A target formation energy among crystals that contain lanthanum

Here we search among 10 crystals that contain lanthanum for one with a formation energy of -3.21 eV/atom, within 0.10 eV/atom. Each candidate is calculated in turn with MACE-MPA-0 in MACE 0.3.16.

For each candidate, the mean nearest-neighbour distance is available from previous calculations and is listed below.

```
candidate      structure  mean nearest-neighbour distance (Å)
NaLaSn2O6         P4/mmm                                2.196
CaLa2ZrO6         P2_1/c                                2.194
La2Al8Ni          P4/mmm                                2.811
NaLaBiI           P4/mmm                                3.281
La4AlCuO8           C2/m                                2.100
LaTiSeO2          P4/mmm                                2.275
NaLiLa2Ti4O12     I4/mmm                                2.097
La2YAlO6           P-6m2                                2.127
La2ZnSnO6            R-3                                2.140
La2Hg3Pt3           Amm2                                2.917
```

To choose the next candidate, we rely on a trend seen in earlier results for crystals that contain lanthanum: a larger mean nearest-neighbour distance mostly comes with a higher formation energy. NaLaBiI goes first, with a formation energy of -1.09 eV/atom. Too high, so we move to a smaller mean nearest-neighbour distance and try LaTiSeO2 (2.275 Å). Its result is -2.41 eV/atom. That is too high, so next comes a crystal with a smaller mean nearest-neighbour distance: NaLiLa2Ti4O12, whose mean nearest-neighbour distance is 2.097 Å. It gives -3.18 eV/atom. This is the crystal we were looking for, and the search ends here.